Search for the biaxial strain in its plane that gives PtGe2Se3S3 (single layer) a target mean nearest-neighbour distance

The question is at which biaxial strain in its plane the mean nearest-neighbour distance of PtGe2Se3S3 (single layer) reaches 2.4625 Å, within 0.0010 Å. Calculations with PBE in CP2K answer it. Only the settings 0, +0.5, +1 and +2 % are available for runs.

The first run is made at +0.5 %. It gives 2.4602 Å. The current value is too low. It is known that stretching a crystal usually moves its atoms apart. The next setting is chosen on that basis. The run uses +1 %. It gives 2.4653 Å. Between +0.5 % and +1 % there is no further setting. Their results enclose the target of 2.4625 Å. Each result is outside the tolerance. The nearest is +0.5 %. It gives 2.4602 Å. The target would be reached at about +0.73 % on a straight line.